Tuning the volume per atom of Mg4AsCl5 (P-62m) through the share of Cl replaced by Br

The volume per atom of Mg4AsCl5 (P-62m) depends on the share of Cl replaced by Br. We look for the share of Cl replaced by Br that gives 26.3 Å³, within 0.2 Å³. For this we run LDA calculations in SIESTA. Only a fixed set of settings is available. These are 0, 60, 80 and 100 %.

The first run is at 0 %. It gives 23.9 Å³.

The first run was made at an extreme setting. Its result was too low. That leaves only the settings on one side. The next choice is 80 %, which gives 26.3 Å³. The tolerance is met. The search took two runs in total.